Calculations with PBE, run in CP2K, are used to find the pressure at which ScS (rock salt) has a mean nearest-neighbour distance of 2.5628 Å to within 0.0030 Å. Only the following settings can be calculated: 0, 2.5, 5 and 7.5 GPa.

At 7.5 GPa, the first result is 2.5482 Å.

The value so far is too low. Since pressure usually brings the atoms closer together, the next setting is 5 GPa, which gives 2.5645 Å. That is close enough to 2.5628 Å, and the search finishes here.